Target mean nearest-neighbour distance for HgTe (zinc blende), varying the share of Te replaced by S

For HgTe (zinc blende), the share of Te replaced by S is varied until the mean nearest-neighbour distance is 2.5930 Å within 0.0100 Å. Each run is a PET-OMAD-S calculation in UPET 0.3.1. Calculations are available at 0, 25, 50, 75 and 100 % and at no other settings.

Run one is at 0 % and gives 2.8237 Å. Since the first run was at the end of the range and already came out too high, the search can move in one direction only. 50 % gives 2.6359 Å. Not far enough yet. The next run, further along at 100 %, gives 2.5433 Å. A straight line through the last two runs reaches the target at about 73 %. The nearest available setting is 75 %, which gives 2.5934 Å. This is within the tolerance, so the search ends.

Runs described so far, listed in the order made:

| share replaced (%) | mean nearest-neighbour distance (Å) |
|---|---|
| 0 | 2.8237 |
| 50 | 2.6359 |
| 100 | 2.5433 |
| 75 | 2.5934 |